Looking through crystals of space group P3m1 for a set value of minimum direct gap

This search goes through 9 crystals of space group P3m1 one at a time, calculating the minimum direct gap with GLLB-SC in GPAW, until one reaches 1.943 eV within 0.030 eV. Before these calculations, all structures were relaxed with rVV10.

For guidance, the known mean atomic mass of each candidate:

```
candidate	mean atomic mass (u)
Mo2TeS3	69
GeBi2Sb2Se7	107
Ga4TeSe3	80
ScGe2SbTe5	106
In3GeSbSe7	91
GeBi3SbTe7	143
ScGe2SbS5	52
SiGeP2	41
WMoTe3S	116
```

As a guide: in earlier results for crystals of space group P3m1, a higher mean atomic mass usually came with a smaller minimum direct gap.

A first run on Mo2TeS3 returns a minimum direct gap of 0.775 eV.

Since that is too low, SiGeP2 is run next for its lower mean atomic mass (41 u). It gives 1.954 eV.

This crystal meets the target of 1.943 eV, so no further candidates need checking.